### Selection among crystals of two elements by volume per atom

This memo records a search among 10 crystals of two elements for a volume per atom of 36.8 Å³ within 0.6 Å³, calculating one candidate at a time with rev-vdW-DF2 in Quantum ESPRESSO.

The mean atomic mass of each candidate is already known and is listed below.

| candidate | structure | mean atomic mass (u) |
|---|---|---|
| InBr | Cmcm | 97.36 |
| PbF2 | Pnma | 81.73 |
| ZrCl3 | P6_3/mcm | 49.39 |
| GeS | P3m1 | 52.34 |
| GaP | P-6m2 | 50.35 |
| PbCl2 | Cmce | 92.70 |
| InI | Cmcm | 120.86 |
| SnSe | wurtzite | 98.84 |
| SnTe | R-3m | 123.16 |
| ZrS2 | fluorite | 51.78 |

The choice of candidate follows a trend seen in earlier results for crystals of two elements. There, a higher mean atomic mass mostly comes with a larger volume per atom.

Candidate 1: ZrCl3. Result: 26.4 Å³. The last value is too low. Moving to a higher mean atomic mass, the next candidate is PbCl2, with 92.70 u. It gives 31.7 Å³. The result is below the target, so the next candidate has a higher mean atomic mass: InI, at 120.86 u. It gives 37.1 Å³. The target of 36.8 Å³ is met by this crystal, and the search stops here.